### Screening crystals that contain cobalt for a target density of states near the Fermi level

The search covers 9 crystals that contain cobalt. Sought: a density of states near the Fermi level of 1.472 states/eV per atom within 0.040 states/eV per atom, calculated with revPBE in Elk 10.4.9, one candidate per run. Structures: relaxed with PBEsol before these calculations. The mean atomic mass is already known for each candidate:

```
candidate  structure  mean atomic mass (u)
CoRh            R-3m                    81
CoRh         WC type                    81
CoAg            R-3m                    83
CoSi       rock salt                    44
CoMo2S4         C2/m                    54
CoNiB2          Amm2                    35
CoSi       NiAs type                    44
CoSi       CsCl type                    44
Mn2FeCo         Immm                    56
```

Earlier results for crystals that contain cobalt show that a higher mean atomic mass mostly goes with a higher density of states near the Fermi level. This guides the choice of the next candidate.

The first candidate, Mn2FeCo, gives 1.290 states/eV per atom.

Since the value is below the target, CoRh (R-3m) follows, with its higher mean atomic mass of 81 u. It gives 1.461 states/eV per atom.

That matches the target within tolerance. The search ends with this crystal.